# Screening crystals of space group Cmc2_1 for a given band gap

We look for a band gap of 3.7 eV, within 0.2 eV, among 11 crystals of space group Cmc2_1. Each candidate is calculated in turn with LDA in GPAW.

From previous calculations, the mean nearest-neighbour distances of the candidates are:

| candidate | mean nearest-neighbour distance (Å) |
|---|---|
| Li2GeO3 | 1.8038 |
| Ga3As2N | 2.1289 |
| Ge2N2O | 1.7893 |
| Li2SiO3 | 1.7192 |
| Si2N2O | 1.6666 |
| AlB2P3 | 2.0258 |
| TiNbMn2Fe2 | 2.4034 |
| WP2 | 2.2562 |
| K2Se3 | 2.7334 |
| Al3As2N | 2.0854 |
| Al2GaAs3 | 2.4362 |

In previous results for crystals of space group Cmc2_1, the band gap is mostly smaller when the mean nearest-neighbour distance is larger. That trend guides which candidate to try.

Candidate 1 is Al3As2N. The calculation gives 1.5 eV.

Since the value lies below the target, we take Li2SiO3, whose mean nearest-neighbour distance is smaller at 1.7192 Å. Its result is 5.3 eV.

A straight line through the last two results puts the target at a mean nearest-neighbour distance of about 1.8734 Å. Of the crystals left, Li2GeO3 comes nearest, at 1.8038 Å, and gives 3.7 eV.

This crystal is the one that was looked for, so the search stops here.